**Finding the share of Bi replaced by Sb at which Bi2Se3 (single layer) reaches a set electron affinity**

Using PBEsol in VASP 6.6.1, I search for the share of Bi replaced by Sb that gives Bi2Se3 (single layer) an electron affinity of 4.968 eV, with a tolerance of 0.002 eV. Runs are possible at 0, 16.7, 66.7, 83.3 and 100 %, and at no settings outside this list.

The run at 100 % comes first and gives 4.943 eV. Run one was made at the extreme setting and fell short of the target. With the remaining settings all on one side, 83.3 % came next. Its result was 4.963 eV.

The change helped but not enough. Going on to 66.7 %, I get 4.971 eV. Between the neighbouring settings 66.7 % and 83.3 % the result passes 4.968 eV, but it lands within the tolerance at neither. The nearest result is 4.971 eV, at 66.7 %. A straight-line estimate places the target at about 73 %.